Selection of a crystal from crystals of three elements by its band gap

A band gap of 2.3 eV, with a tolerance of 0.1 eV, is to be found among 9 crystals of three elements. Each candidate is calculated separately with revPBE in SIESTA.

Values of mean nearest-neighbour distance known from earlier calculations are listed below for each candidate:

| candidate | mean nearest-neighbour distance (Å) |
|---|---|
| AgBiS2 (R-3m) | 2.855 |
| VWO4 (Cmmm) | 1.977 |
| Si3SnO8 (P2/m) | 1.843 |
| HfSnO4 (Cmmm) | 2.110 |
| Ni7RuSi4 (P-3m1) | 2.363 |
| Ni3PdGe4 (Pm) | 2.418 |
| NaNbS2 (P6_3/mmc) | 2.610 |
| CuScO2 (P6_3/mmc) | 1.941 |
| Sc3InN4 (R-3m) | 2.282 |

For crystals of three elements, earlier results show that a larger mean nearest-neighbour distance mostly goes with a smaller band gap. This was used to guide the choice. Starting with NaNbS2, a value of 0.6 eV is found. As the result is below the target, HfSnO4 was chosen next for its smaller mean nearest-neighbour distance (2.110 Å). This gives 1.8 eV. From a straight line through the two most recent results, a mean nearest-neighbour distance of about 1.902 Å is expected to meet the target. CuScO2, with 1.941 Å, is nearest among those left and yields 2.4 eV. The result lies within tolerance, so this is the crystal being searched for.